Finding the pressure that gives GaInCu2O4 (C2/m) the wanted density

Here we search for the pressure that gives GaInCu2O4 (C2/m) a density of 6.480 g/cm³, within 0.020 g/cm³. Each run is a calculation with PBEsol in the unnamed plane-wave code. For this question, the runs are limited to 0, 2.5, 5 and 7.5 GPa. Other settings cannot be computed here.

Our first run is at 0 GPa. It gives 6.360 g/cm³.

Our result is too low, so we need to move the setting. We know that pressure raises the density. That points us to 5 GPa, which gives 6.576 g/cm³.

If we draw a straight line through the last two results, it hits the target at about 2.8 GPa. We run the nearest available setting, 2.5 GPa, and get 6.471 g/cm³.

We have hit the target of 6.480 g/cm³ closely enough, so no more runs are needed. In total the search took three runs.